This section searches 12 films that contain sulfur for an electron affinity of 3.8 eV, within 0.1 eV. Calculations are done individually with VASP 6.6.1, using PBE.

Values of band gap for each candidate, from earlier calculations, are listed below.

| candidate | crystal structure | film | band gap (eV) |
|---|---|---|---|
| LiGaS2(11-20) | R3m | 5.4 Å | 2.324 |
| Zn2CdSe2S(010) | Cm | 8.1 Å | 1.762 |
| MnCdS2(100) | Pmn2_1 | 4.1 Å | 1.006 |
| Ba3ZnP2S(110) | P4/mmm | 16.5 Å | 0.377 |
| Cd3Se2S(100) | Imm2 | 8.6 Å | 1.448 |
| Mg2ZnCdS4(11-20) | P3m1 | 10.1 Å | 2.470 |
| Pb4SeS3(11-20) | R-3m | 10.7 Å | 0.245 |
| CdHgSeS(11-20) | P3m1 | 4.3 Å | 1.780 |
| Lu2Sc2SO5(001) | – | 12 Å, S at the surface | 1.677 |
| ZnS(10-10) | P6_3mc | 7.8 Å | 0.946 |
| AlGaS3(100) | C2/m | 7.6 Å | 1.314 |
| La2SO2(11-20) | P-3m1 | 8.1 Å | 2.542 |

Earlier results show that electron affinities of films that contain sulfur mostly fall as their band gaps rise. The choice of candidates follows this.

1. Starting with CdHgSeS(11-20), the result is 4.0 eV.
2. The result exceeds the target. The next candidate has a larger band gap: LiGaS2(11-20) (2.324 eV), which gives 3.8 eV.

This crystal is the one sought, and the search ends.